# Search over biaxial strain in the (001) plane for a target density of YGa5Co (P4/mmm)

The question is which biaxial strain in the (001) plane brings the density of YGa5Co (P4/mmm) to 6.878 g/cm³ within 0.010 g/cm³. It is answered by runs with PBEsol in VASP 6.6.1. Results can be obtained at 0, +0.75, +1.5 and +2.25 % only.

At 0 %, the first calculation gives 7.098 g/cm³. So far the value is too high. It is known that stretching a crystal usually lowers its density. This points to +1.5 % as the next setting. The result is 6.950 g/cm³. By a straight line through the last two results, the target lies at about +2.23 %. The nearest setting available is +2.25 %. There the result is 6.878 g/cm³. This lies within the tolerance. The search ends after three runs.